## The share of S replaced by Se at which Mg2GaAgS4 (Pmn2_1) reaches the wanted effective electron mass

You wanted to know what share of S replaced by Se brings the effective electron mass of Mg2GaAgS4 (Pmn2_1) to 0.327 mₑ, give or take 0.004 mₑ. I ran mBJ calculations in VASP to find out. The structures had already been relaxed with r2SCAN before any of these calculations. The calculations can only be run at 0, 37.5, 50, 87.5 and 100 %.

A first calculation at 37.5 % came out at 0.293 mₑ.

That is below the target. To see which way the value moves, a second run was needed, and at 50 % it gave 0.279 mₑ.

Drawing a straight line through the last two results gives about 7 % for the target. The closest setting I could use was 0 %, and there the result was 0.325 mₑ.

That falls within the tolerance, so no further runs were needed.